### Selecting from crystals that contain vanadium by maximum atomic spin moment

The question was which of 8 crystals that contain vanadium had a maximum atomic spin moment of 1.061 μB, within 0.009 μB. The maximum atomic spin moment was calculated for one candidate at a time with rVV10 in the unnamed code. Earlier calculations had provided the volume per atom for every candidate. These values are given in the following table.

```
candidate	structure	volume per atom (Å³)
HfVSe2S2	P3m1	21.84
TiVS4	P-3m1	18.72
ZrVS4	P-3m1	20.53
HfVS4	P-3m1	20.40
HfVSe2S2	P-3m1	21.65
VSnS4	P-3m1	20.91
VS2	P6_3mc	17.86
HfVSe4	P-3m1	23.36
```

Previous results for crystals that contain vanadium indicated that the volume per atom and the maximum atomic spin moment mostly rose together, with a larger volume per atom usually meaning a larger maximum atomic spin moment. This informed the selection.

The search began with HfVS4, which gave 1.044 μB. This was too low, so a crystal with a larger volume per atom was tried next: ZrVS4, with a volume per atom of 20.53 Å³. It gave 1.060 μB. This was the crystal that had been sought, and the search ended there.